Search over pressure for a target volume per atom in TaGeSnC (Pmm2)

The question was at which pressure the volume per atom of TaGeSnC (Pmm2) reaches 19.141 Å³, within 0.200 Å³. We answered it with PBE calculations in VASP. Only the settings 0, 5, 10, 15 and 20 GPa were available for the runs.

At 0 GPa, the first calculation gave 20.037 Å³. Because pressure lowers the volume per atom and the last result was too high, the next setting followed directly: 10 GPa. Its run gave 18.279 Å³. From a linear estimate through the last two runs, the target lay at about 5.1 GPa. We ran the nearest available setting, 5 GPa, and got 19.046 Å³. That result met the target of 19.141 Å³, and no further runs were made.